Solution: a crystal among films that contain vanadium with a set electron affinity

Among 9 films that contain vanadium, we look for one with an electron affinity within 0.100 eV of 3.534 eV. Calculations with PBEsol in the unnamed plane-wave code are run for one candidate at a time.

The mean nearest-neighbour distance of the candidates, from earlier calculations, is as follows.

| candidate | crystal structure | film | mean nearest-neighbour distance (Å) |
|---|---|---|---|
| Na3VO4(100) | I-42m | 5.0 Å | 1.876 |
| NbVO5(010) | Cm | 7.4 Å | 1.732 |
| V2Mn2O7(110) | C2/m | 15.0 Å | 1.785 |
| HfVO4(001) | P2_1/c | 5.1 Å | 1.820 |
| Li2VAlO4(100) | Pmmn | 8.1 Å | 1.853 |
| V2CuO6(100) | P-1 | 13.8 Å | 1.717 |
| Li2VO2F(110) | C2/m | 7.9 Å | 1.909 |
| Ca2VN3(001) | C2/c | 17.2 Å | 1.972 |
| V2O5(100) | Pmmn | 8.8 Å | 1.680 |

For films that contain vanadium, earlier results show that mean nearest-neighbour distance and electron affinity mostly move in opposite directions: a larger mean nearest-neighbour distance usually means a smaller electron affinity. The choice follows from this.

1. The search starts with V2CuO6(100), which gives 6.260 eV.
2. The value exceeds the target, which points to a crystal with a larger mean nearest-neighbour distance. Na3VO4(100) has 1.876 Å, and its calculation gives 1.781 eV.
3. A linear estimate based on the last two results points to a mean nearest-neighbour distance of about 1.814 Å. We take HfVO4(001), whose mean nearest-neighbour distance of 1.820 Å is closest among those left, and get 4.201 eV.
4. A straight line through the last two results puts the target at a mean nearest-neighbour distance of about 1.835 Å. Among the remaining candidates, Li2VAlO4(100) comes nearest, with 1.853 Å, and gives 2.373 eV.

To summarize the outcome: the wanted crystal should have a mean nearest-neighbour distance between 1.820 Å and 1.853 Å, judging by the results and by the rule used throughout. None of the untried candidates lies there, so the search stops without a match. For reference, the closest value is 4.201 eV, found for HfVO4(001).